## The minimum direct gap of AlN (wurtzite) as a function of the strain along [11-20] under uniaxial stress

The question is at which strain along [11-20] under uniaxial stress the minimum direct gap of AlN (wurtzite) reaches 4.195 eV, to within 0.008 eV. Calculations with VASP at the TPSS level are used to answer it. Calculations are, however, available only at -0.75, 0, +0.75 and +1.5 %, so the answer must be drawn from these settings alone.

At +0.75 %, the calculation yields 4.092 eV. As the value is below the target and the direction is not yet known, a second point is taken at +1.5 %, giving 4.038 eV. A linear estimate from the last two points places the target near -0.68 %, so the next run is at -0.75 %, the closest setting available. It gives 4.199 eV. This falls within the tolerance, and the search concludes after three runs.

The table that follows sets out all of these runs in the sequence in which they were performed.

| strain (%) | minimum direct gap (eV) |
|---|---|
| 0.75 | 4.092 |
| 1.5 | 4.038 |
| -0.75 | 4.199 |